# Pressure required for a given lattice parameter a of SrIBr (P4/nmm)

At which pressure does the lattice parameter a of SrIBr (P4/nmm) come to 5.44 Å, within 0.01 Å? Calculations with PBE, performed in GPAW, are used to answer this. Calculations are available only at the following settings: 0, 0.5, 1 and 1.5 GPa.

The first run, at 0 GPa, gives 5.51 Å. The value so far is too high. Since pressure usually shortens the lattice parameters, the next run uses 0.5 GPa, which gives 5.47 Å.

Using a linear estimate from the last two runs, the target lies at about 0.87 GPa. The nearest available setting, 1 GPa, gives 5.44 Å. The result is close enough to the target, and the search stops after three runs.